Among 12 crystals that contain titanium, one with a band gap of 3.38 eV is wanted, to within 0.20 eV. The band gap is obtained for each candidate in turn with revPBE, using ABINIT 10.8.3. Each structure had first been relaxed with PBE. The table below gives the known mean atomic mass of each candidate.

| candidate | mean atomic mass (u) |
|---|---|
| TiSi2O6 (C2) | 22.2 |
| Ti3NbO8 (P2/m) | 30.4 |
| TiO2 (P3_121) | 26.6 |
| TiC (P6_3/mmc) | 29.9 |
| TiW (P4/mmm) | 115.9 |
| HfTiH2 (Pm) | 57.1 |
| BaSrHfTiO6 (F-43m) | 54.7 |
| HfTiO4 (P-4m2) | 48.4 |
| BaSrTi2O6 (Fm-3m) | 41.7 |
| MgTiO3 (R-3) | 24.0 |
| Zr2TiTaSi8 (Cm) | 53.0 |
| TiSiO4 (P-6m2) | 23.3 |

For crystals that contain titanium, previous results indicate that the mean atomic mass and the band gap tend to move in opposite directions, a higher mean atomic mass mostly accompanying a smaller band gap. The next candidate is chosen with this in mind.

The first candidate is TiW, with a band gap of 0.00 eV. That falls short, so the next candidate is HfTiH2, with a lower mean atomic mass of 57.1 u. The calculation gives 0.00 eV. The value is too low. A crystal with a lower mean atomic mass is taken next, TiSi2O6 (22.2 u), and gives 4.19 eV. On a straight line through the two latest results, the target corresponds to a mean atomic mass of about 28.9 u. Among the remaining candidates TiC is nearest, with 29.9 u. Its value is 0.00 eV. The last two results, taken on a straight line, point to a mean atomic mass of about 23.7 u. Of those still untried, MgTiO3 (24.0 u) lies closest, and it gives 3.63 eV. This is too high, so the next candidate has a higher mean atomic mass: TiO2, with 26.6 u. It gives 3.41 eV. The search therefore ends here, after six runs, with this crystal as the answer.